At which pressure does the lattice parameter a of AlB3N4 (Imm2) come to 2.6238 Å, within 0.0007 Å? This was determined from r2SCAN+D3(BJ) calculations performed in the unnamed code. Runs are available at 0, 1, 2 and 4 GPa and at no other settings.

We began at 0 GPa, which yielded 2.6287 Å.

It is known that pressure usually shortens the lattice parameters. With the current value too high, the search moved to 2 GPa, where the result was 2.6217 Å.

A linear estimate based on the last two runs places the target near 1.4 GPa. We therefore calculated at 1 GPa, the closest available setting, and obtained 2.6250 Å.

Although the target of 2.6238 Å is bracketed by the results for 1 GPa and 2 GPa, two neighbouring settings, neither lies within the tolerance, so the search stops without a match. The closest result is 2.6250 Å, obtained with 1 GPa. Interpolating linearly, the target would be reached at roughly 1.4 GPa.

A complete record of these runs, given in the order in which they were performed, appears in the table below.

```json
[
  {"pressure (GPa)": 0, "a (Å)": 2.6287},
  {"pressure (GPa)": 2, "a (Å)": 2.6217},
  {"pressure (GPa)": 1, "a (Å)": 2.6250}
]
```